## The mean nearest-neighbour distance of CsRbCl2 (P-3m1) as a function of thickness of a film with (10-10) faces

Calculations with PBEsol in GPAW are used to answer one question: at which thickness of a film with (10-10) faces does CsRbCl2 (P-3m1) reach a mean nearest-neighbour distance of 3.201 Å, within 0.005 Å? The choice is restricted. Runs are possible at 4, 8, 12 and 16 Å, and not at values in between.

A first calculation at 4 Å gives 3.145 Å. The opening run, at one extreme of the settings, fell short of the target. Because of this, only settings on one side are left. We try 8 Å next and obtain 3.198 Å. This meets the target of 3.201 Å within the tolerance. The search took two runs.